We want the biaxial strain in the (100) plane at which Mg2SiSnN4 (I-4) has a mean nearest-neighbour distance of 1.893 Å, within 0.001 Å. To find it, runs are made with MACE-MPA-0+D3(BJ) in MACE 0.3.16. Runs are possible at -3, -1.5, 0, +1.5 and +3 % and at no other settings.

We begin at 0 %, which gives 1.888 Å. So far the result is too low. Given that stretching a crystal usually moves its atoms apart, the setting on the side indicated is +3 %, and it yields 1.899 Å. Drawing a straight line through the last two results, we expect the target at about +1.4 %. The nearest setting we can use is +1.5 %. It gives 1.893 Å. This is within the tolerance of the target, and the search is complete.